**A crystal with a chosen density of states near the Fermi level among crystals of space group P4/mmm**

Which of 12 crystals of space group P4/mmm has a density of states near the Fermi level of 0.559 states/eV per atom, within 0.030 states/eV per atom? Each candidate is calculated in turn. The calculations use PW91 in Elk. The crystal structures were relaxed beforehand with PBEsol.

Each candidate's mean atomic mass is given in the following table.

```
candidate,mean atomic mass (u)
ZrAl6W,54.6
Nb3W,115.6
TiAl6W,49.2
NbMoN2,54.2
NbVN2,43.0
Re3W,185.6
HfMoC2,74.6
Ta3W,181.7
WMo3,117.9
ScBN2,20.9
HfWC2,96.6
HfTaC2,95.9
```

Among crystals of space group P4/mmm, a higher mean atomic mass mostly goes with a higher density of states near the Fermi level. Earlier results show this. The choice of candidate follows from it.

The first candidate is HfTaC2. Its density of states near the Fermi level comes out at 0.268 states/eV per atom. The result is too low. Next comes WMo3, with a higher mean atomic mass of 117.9 u. Its value is 0.579 states/eV per atom. This is the crystal sought. The search is complete.